Finding the pressure that gives Ta5Al2C3 (R-3m) a chosen lattice parameter a

Problem: find the pressure for which the calculated lattice parameter a of Ta5Al2C3 (R-3m) lies within 0.0030 Å of 3.0349 Å. Method: PBE, in VASP 6.6.1. Only the following settings are available for runs: 0, 4, 8 and 16 GPa.

We begin at 0 GPa and obtain 3.0995 Å. Because pressure usually shortens the lattice parameters, a result that is too high points toward 4 GPa. Running at 4 GPa, we obtain 3.0819 Å. From a straight line through the last two points we estimate 14.7 GPa. The closest setting available is 16 GPa, giving 3.0361 Å. That is within the tolerance, and the search is complete.